This part of the work searches over strain along [100] under uniaxial stress for Zr2TaNb2N5 (Imm2) until its density matches 9.12 g/cm³ to within 0.01 g/cm³, using r2SCAN calculations in VASP. We can carry out the calculations at 0, +1, +2 and +3 %, and at no other settings.

The first run, at 0 %, gives 9.14 g/cm³. So far the result is too high. Since stretching a crystal usually lowers its density, we moved to +1 % next, and that gave 9.12 g/cm³. That is within the tolerance, so the search ends here after two runs.